## Tuning the Fermi velocity of Al2CoCu (P4/mmm) by pressure

The question is which pressure brings the Fermi velocity of Al2CoCu (P4/mmm) to 5.592 ×10⁵ m/s, within 0.020 ×10⁵ m/s. Each run uses PBE in SIESTA 5.4.2. The search is limited to runs at 0, 2, 4 and 8 GPa.

Starting at 0 GPa gives 5.791 ×10⁵ m/s. The first run used the extreme setting and gave a value that is too high, so only settings on one side remain. The next is 4 GPa, which gives 5.581 ×10⁵ m/s. This is within tolerance of the target, 5.592 ×10⁵ m/s, and the search ends after two runs.